The task: find which of 12 crystals of four elements reaches a maximum zone-centre phonon frequency without LO shift of 603.18 cm⁻¹, within 20.00 cm⁻¹, calculating one candidate at a time with PBEsol in Quantum ESPRESSO 7.5.

Earlier calculations give the bulk modulus of each candidate:

| candidate | bulk modulus (GPa) |
|---|---|
| Ga3SbAsP (Imm2) | 67 |
| Zr2TiNbN4 (P4/mmm) | 289 |
| LiCoSeO (R3m) | 53 |
| BaLiTeF (P4/nmm) | 38 |
| GaBSbP (P3m1) | 92 |
| ZrSiGe4N8 (R3m) | 228 |
| BaCaNb2O6 (Fm-3m) | 190 |
| Al4SbAs2P (R3m) | 69 |
| BaAgSF (P4/nmm) | 61 |
| Al2GaInO6 (R3) | 212 |
| Na2MgZnAs2 (P-4m2) | 39 |
| MgZn2SeS2 (P3m1) | 67 |

Earlier results for crystals of four elements show that those with a higher bulk modulus mostly have a higher maximum zone-centre phonon frequency without LO shift. This guides the choice.

The first result, for MgZn2SeS2, is 356.31 cm⁻¹.

The value is too low, so BaCaNb2O6 is tried next for its higher bulk modulus of 190 GPa. It gives 753.19 cm⁻¹.

This is above the target. A candidate with a lower bulk modulus should help, and GaBSbP has one, at 92 GPa. Its result is 668.67 cm⁻¹.

This is more than the target, which points toward a lower bulk modulus. Al4SbAs2P, with 69 GPa, gives 422.44 cm⁻¹.

The results so far and the rule that guided the search place the wanted bulk modulus between 69 GPa and 92 GPa, but no untried candidate falls in that range. The closest result, after four runs, was that of GaBSbP, at 668.67 cm⁻¹.